The maximum zone-centre phonon frequency without LO shift across crystals that contain phosphorus and the search for a target value

The target is a maximum zone-centre phonon frequency without LO shift of 491.5 cm⁻¹, within 20.0 cm⁻¹, among 8 crystals that contain phosphorus. We evaluate the candidates singly with SevenNet-l3i5 in SevenNet. From earlier calculations, the volume per atom of each candidate is known:

| candidate | volume per atom (Å³) |
|---|---|
| Al2Ga2InP5 (Imm2) | 21.8 |
| Ga2AsP (R3m) | 22.1 |
| AlIn2B2P5 (Cm) | 17.4 |
| ScPO4 (I-4) | 22.1 |
| NbPO4 (Cmmm) | 10.0 |
| Nb4BPTe2 (P-3m1) | 18.3 |
| Cu3P (ReO3 type) | 20.7 |
| Ga3As2P (Imm2) | 22.6 |

Among crystals that contain phosphorus, a larger volume per atom mostly goes with a lower maximum zone-centre phonon frequency without LO shift, according to earlier results. The search uses this to pick the next candidate.

NbPO4 comes first and gives 757.6 cm⁻¹. Too high. The next candidate, AlIn2B2P5, has a larger volume per atom (17.4 Å³) and yields 723.5 cm⁻¹. Since the value lies above the target, we choose a larger volume per atom and calculate Al2Ga2InP5 (21.8 Å³), which gives 397.2 cm⁻¹. A linear estimate from the last two results suggests a volume per atom of about 20.5 Å³. Among those left, Cu3P is nearest, at 20.7 Å³. Its result is 507.4 cm⁻¹. That matches the target of 491.5 cm⁻¹, and the search stops after four runs.